We sought the biaxial strain in the (11-20) plane at which the mean nearest-neighbour distance of Ge (P6_3/mmc) reaches 2.4642 Å, within 0.0020 Å, using HSE06 calculations in VASP. No setting other than 0, +1.5, +3 and +4.5 % is accessible to the calculations.

A first calculation at 0 % yielded 2.4550 Å. So far the result is too low. It is known that stretching a crystal usually moves its atoms apart. The search therefore moves to +1.5 %. There the value is 2.4634 Å. This meets the tolerance. In total, the search required two runs.